On the share of Se replaced by Te required for a chosen lattice parameter a in HfSeS (P-3m1)

For HfSeS (P-3m1), the lattice parameter a is to be brought to 3.6983 Å, within 0.0020 Å, by varying the share of Se replaced by Te. Calculations with PBE+D3(BJ) in VASP supply the values. The accessible settings are limited to 0, 33.3, 66.7, 83.3 and 100 %.

A first calculation at 100 % yields 3.7034 Å. A value too high at the extreme setting leaves settings on one side only. Of these, 66.7 % comes next. Its result is 3.6871 Å. A linear estimate from the last two results puts the target near 90 %. The closest setting available, 83.3 %, gives 3.6976 Å. The search ends here, after three runs. The result is within the tolerance.